This search seeks the strain along [1-100] under uniaxial stress for which Ga4TeSe3 (P3m1) has a band gap of 0.35 eV, with a tolerance of 0.01 eV. Each run is a PBE+D4 calculation performed in VASP 6.6.1. Prior to these calculations, all structures were relaxed with PBE+D3(BJ). Within this study, a crystal can be evaluated at -1.5, -0.75, 0, +0.75 and +1.5 % only.

A first calculation is made at 0 % and returns 0.43 eV. The value is too high. Since one run alone does not indicate the direction, a further calculation is performed at +1.5 %. It yields 0.31 eV. A linear estimate from the last two runs places the target near +1.00 %. The closest setting available is +0.75 %, which yields 0.37 eV. Although 0.35 eV lies between the results for +0.75 % and +1.5 %, which are adjacent among the available settings, neither result falls within the tolerance. Of the two, +0.75 % comes closest, with 0.37 eV. Interpolating linearly gives an estimate of about +1.00 %.

The table that follows lists each of the runs described above, ordered as they were performed.

| strain (%) | band gap (eV) |
|---|---|
| 0 | 0.43 |
| 1.5 | 0.31 |
| 0.75 | 0.37 |